**Which of the crystals of four elements has the wanted maximum zone-centre phonon frequency without LO shift**

Which of 12 crystals of four elements has a maximum zone-centre phonon frequency without LO shift of 333 cm⁻¹, within 20 cm⁻¹? The maximum zone-centre phonon frequency without LO shift is calculated for one candidate at a time with SevenNet-l3i5+D3(BJ) in SevenNet. The table lists the bulk modulus of each candidate, taken from earlier calculations.

| candidate | bulk modulus (GPa) |
|---|---|
| AlIn3Sb2P2 (R3m) | 51.7 |
| Li2TaNbO6 (R-3) | 142.0 |
| AlGaB2N4 (Amm2) | 257.2 |
| La2ScAlO6 (R-3) | 172.2 |
| YSc2In2N5 (C2/m) | 181.5 |
| BaZrSi2O7 (Imma) | 219.0 |
| Li2CdGeSe4 (I-42m) | 39.1 |
| Sc3AlIn2N6 (Cm) | 200.9 |
| CeCuSnH (P-3m1) | 84.7 |
| Be2InN2Cl (P-6m2) | 191.0 |
| ScZn3GaO6 (R3m) | 150.8 |
| MgCd2HgS4 (Cm) | 55.5 |

Earlier results for crystals of four elements show that a higher bulk modulus mostly goes with a higher maximum zone-centre phonon frequency without LO shift. This guides the choice of candidates.

Starting with La2ScAlO6 gives 718 cm⁻¹. The result is above the target. The next candidate should have a lower bulk modulus. MgCd2HgS4, at 55.5 GPa, gives 329 cm⁻¹. The search ends with this crystal, after two runs. Its result is within the tolerance.